Which of 8 crystals of space group Cc that contain phosphorus has a longitudinal speed of sound of 4.07 km/s, to within 0.09 km/s? We calculate the longitudinal speed of sound with PET-OMat-S in UPET, one candidate at a time.

The following table gives the mean atomic mass of all candidates, known before the search begins.

```
candidate	mean atomic mass (u)
ScAlAsP	44.46
CdSnAsP	84.25
Al3As2P	43.63
CdPbAsP	106.38
In3AsP2	80.22
Ga2InAsP2	65.19
TaNb3P4	72.95
ZnSnAsP	72.50
```

We let earlier results for crystals of space group Cc that contain phosphorus guide the choice. In those, a higher mean atomic mass mostly came with a lower longitudinal speed of sound. We begin with CdPbAsP, for which the calculation gives 3.44 km/s. The value lies below the target. Moving to a lower mean atomic mass, we calculate CdSnAsP, whose mean atomic mass is 84.25 u, and get 4.08 km/s. This crystal meets the requirement, which completes the search.